## Searching films with (11-20) faces for one with the wanted ionisation energy

Here is the search for an ionisation energy of 4.127 eV, within 0.100 eV, among 12 films with (11-20) faces. The ionisation energy was calculated for one candidate at a time, with r2SCAN+rVV10 in the unnamed code. Here are the band gaps of the candidates, as known from previous calculations:

| candidate | crystal structure | film | band gap (eV) |
|---|---|---|---|
| In2O3(11-20) | R-3c | 5.5 Å | 1.286 |
| ScInN2(11-20) | – | 7 Å, Sc at the surface | 1.652 |
| ZnTe(11-20) | P6_422 | 11.4 Å | 0.729 |
| LiNbO3(11-20) | R3c | 5.1 Å | 4.044 |
| Zn2AsBr(11-20) | R3m | 8.1 Å | 1.634 |
| LiTaO3(11-20) | R3c | 7.8 Å | 3.588 |
| MgZnO2(11-20) | R3m | 8.1 Å | 2.261 |
| ZrGe2O6(11-20) | P-31m | 9.8 Å | 4.204 |
| SnPbSeS(11-20) | R3m | 6.4 Å | 0.412 |
| ZnMoN2(11-20) | P6_3/mmc | 5.8 Å | 0.206 |
| ZrZnN2(11-20) | P3m1 | 6.5 Å | 2.486 |
| ZnS(11-20) | wurtzite | 5.8 Å | 3.268 |

I chose candidates with one trend in mind: in earlier results for films with (11-20) faces, those with a larger band gap tend to have a higher ionisation energy.

SnPbSeS(11-20) was calculated first and gave an ionisation energy of 4.347 eV. Since the result is above the target, I picked ZnMoN2(11-20), whose band gap is smaller, at 0.206 eV. It came out at 4.077 eV. So this is the crystal in question, and the search ended after two runs.